The longitudinal speed of sound of crystals that contain strontium: a search for a target value

Calculations with SevenNet-l3i5+D3(BJ) in SevenNet are used to identify which of 14 crystals that contain strontium reaches a longitudinal speed of sound of 4.250 km/s, within 0.100 km/s, by taking the candidates one at a time.

Earlier calculations give the volume per atom of each candidate, and these values are listed in the table below.

\begin{tabular}{lrr}
\hline
candidate & structure & volume per atom (Å³) \\
\hline
BaSr3Cl4F4 & I4mm & 20.8 \\
SrHf2PbO6 & Pmm2 & 14.2 \\
SrCaHf2O6 & Imm2 & 13.3 \\
SrO & rock salt & 17.2 \\
Ba3SrCl4F4 & I4mm & 22.6 \\
SrMgO2 & P4/mmm & 13.9 \\
BaSrCl2F2 & Imma & 21.8 \\
BaSrHfTiO6 & Pmm2 & 13.5 \\
BaSrSO & R3m & 23.9 \\
SrHf2PbO6 & Fm-3m & 14.1 \\
BaSrTiSnO6 & I-4 & 13.2 \\
BaSrSn2O4 & P2\_1 & 18.7 \\
Sr3MgO4 & Pm-3m & 15.6 \\
Sr3TaGa3Si2O14 & P321 & 13.3 \\
\hline
\end{tabular}

The choice of candidates is guided by what earlier results show for crystals that contain strontium, namely that those with a larger volume per atom mostly have a lower longitudinal speed of sound.

Taking BaSrSn2O4 first, we obtain 3.524 km/s.

Being below the target, the result points toward a smaller volume per atom, so we calculate Sr3MgO4 (15.6 Å³) and find 6.119 km/s.

If the last two results are joined by a straight line, the target falls at a volume per atom of about 17.8 Å³. The nearest candidate still available is SrO, at 17.2 Å³, with a result of 5.702 km/s.

At this point the search comes to an end without finding the crystal it was after. Both the guiding rule and the earlier results indicate a volume per atom between 17.2 Å³ and 18.7 Å³, but among the candidates not yet tried there is none whose volume per atom lies between these bounds. The closest of the computed values was that of BaSrSn2O4, namely 3.524 km/s.